### Strain along [110] under uniaxial stress as a means of fixing the uniaxial stress of AgCl (rock salt)

For AgCl (rock salt), the strain along [110] under uniaxial stress is sought that gives a uniaxial stress of -0.090 GPa, with a tolerance of 0.020 GPa. All runs use LDA in SIESTA 5.4.2. The available settings are limited to -1.5, -0.75, +0.75 and +1.5 %, and each run uses one of these.

At +1.5 % the first result is 0.190 GPa. The current result is too high. It is known that more stretching needs more tensile stress, so the search moves to +0.75 %, where the value is 0.091 GPa. Drawing a straight line through the two latest results puts the target near -0.62 %, so the next run is at -0.75 %. It gives -0.081 GPa. This is within the tolerance, and the search ends.

The following table lists the runs in full, in the order in which they were done.

```
strain (%)  uniaxial stress (GPa)
1.5                         0.190
0.75                        0.091
-0.75                      -0.081
```